## MnCo2Si (Heusler): determination of the biaxial strain in the (111) plane required for a specified Fermi velocity

The aim is to establish, by MS-PBEl calculations in VASP, the biaxial strain in the (111) plane at which the Fermi velocity of MnCo2Si (Heusler) equals 5.014 ×10⁵ m/s to within 0.010 ×10⁵ m/s. The crystal structures were relaxed beforehand with PBEsol. Calculations can only be run at the following settings: -2, -1, 0, +1 and +2 %.

At 0 % the result is 5.043 ×10⁵ m/s.
This is too high, and a single run does not show which way to go, so a second run was made at +1 %. It gives 4.993 ×10⁵ m/s.
Neither 0 % nor +1 % gives a result within tolerance, although the target of 5.014 ×10⁵ m/s lies between them and no setting sits between the two. The closer of the pair is +1 %, with 4.993 ×10⁵ m/s. Interpolating linearly gives an estimate of about +0.6 %.